Among 11 crystals of space group P4/mmm, a crystal with a band gap of 3.518 eV, within 0.200 eV, is sought. Candidates are calculated one after another with HSE06@PBE, using GPAW 26.7.0. Prior to these calculations, the structures had been relaxed with r2SCAN. The following table lists the candidates with their previously known mean atomic mass.

```
candidate      mean atomic mass (u)
CaSn2PbO6                     58.07
CsPbBr2Cl                    107.07
BaCaSn4Pb2O12                 62.93
BaMgSn2O6                     49.50
RbNaF2                        36.61
BaSn2PbO6                     67.79
YAlF6                         28.73
CsLaNb2O7                     51.78
Tl2SnPbF6                     84.87
HfSnO4                        60.20
BaSrO4                        48.16
```

For crystals of space group P4/mmm, the band gap is mostly smaller where the mean atomic mass is higher, according to earlier results. This relation informs the selection. Beginning with BaSn2PbO6, the calculation yields a band gap of 2.845 eV. Since the value falls short of the target, the next candidate should have a lower mean atomic mass. The calculation for HfSnO4, whose mean atomic mass is 60.20 u, gives 2.387 eV. Contrary to the rule of thumb, the calculation for HfSnO4 moved the result away from the target. The mean atomic mass is thus not all that matters, and further candidates are examined. Because the result lies below the target, the choice falls on a crystal with a lower mean atomic mass, namely BaSrO4 (48.16 u). The calculated value is 4.266 eV. A straight line through the last two results puts the target at a mean atomic mass of about 52.95 u. Of the remaining candidates, CsLaNb2O7 comes closest (51.78 u), and it gives 3.529 eV. This satisfies the tolerance, so the crystal is the one sought. The search required four runs in total.